The biaxial strain in the (001) plane that gives Ti5Se4 (I4/m) a chosen volume per atom

The question here is at which biaxial strain in the (001) plane the volume per atom of Ti5Se4 (I4/m) reaches 18.53 Å³, within 0.04 Å³. It is answered with PBE calculations in the unnamed plane-wave code. Calculations for this entry are available only at -1.5, -0.75, 0, +0.75 and +1.5 %.

Starting at −0.75 %, the calculation gives 18.15 Å³.

The value so far is too low, and since stretching a crystal usually gives it more volume, the next setting to try is +0.75 %, which gives 18.53 Å³. The value is close enough to the target of 18.53 Å³, which ends the search after two runs.